Adjusting biaxial strain in its plane to reach a target minimum direct gap in SiGe5P6 (single layer)

For SiGe5P6 (single layer), the biaxial strain in its plane is sought at which the minimum direct gap equals 1.2 eV to within 0.1 eV. The minimum direct gap is calculated with PBEsol using GPAW 26.7.0. No settings other than 0, +1.2, +2.4 and +4.8 % could be computed in this series.

The initial run at 0 % returned 1.8 eV. Because the first run was made at the extreme setting and its result was too high, the search can proceed in one direction only. The run at +1.2 % followed and gave 1.7 eV.

The change was in the right direction but insufficient, so the setting was moved further, to +4.8 %. It gave 1.2 eV. The target is thus met within the tolerance, and the search concludes.